The effective electron mass of crystals of three elements and the search for a target value

Using PBEsol+SOC in VASP, we calculate the effective electron mass of 9 crystals of three elements one by one until a value of 0.79 mₑ, within 0.02 mₑ, is found. Before these calculations, the structures were relaxed with a different method, PBEsol.

The table below lists the band gap of each candidate, as known from earlier calculations.

<table>
<tr><th>candidate</th><th>band gap (eV)</th></tr>
<tr><td>GdInO3 (P3m1)</td><td>1.569</td></tr>
<tr><td>LaCO (C2/m)</td><td>2.887</td></tr>
<tr><td>LaSbO3 (R3m)</td><td>3.460</td></tr>
<tr><td>Si3PbC4 (P3m1)</td><td>0.363</td></tr>
<tr><td>GdInO3 (P-3m1)</td><td>1.293</td></tr>
<tr><td>Al3AsP2 (P3m1)</td><td>1.139</td></tr>
<tr><td>YCO (C2/m)</td><td>2.869</td></tr>
<tr><td>YAlN2 (P3m1)</td><td>1.759</td></tr>
<tr><td>KPbF3 (cubic perovskite)</td><td>1.792</td></tr>
</table>

For crystals of three elements, earlier results indicate that the effective electron mass is mostly larger where the band gap is larger. The choice of candidates follows this trend. Our first calculation is for GdInO3 (P3m1), and the result is 0.27 mₑ. Since the value is too low, we choose YCO, which has a larger band gap of 2.869 eV. The calculation yields 0.78 mₑ. This is close enough to the target of 0.79 mₑ, so this is the crystal we set out to find.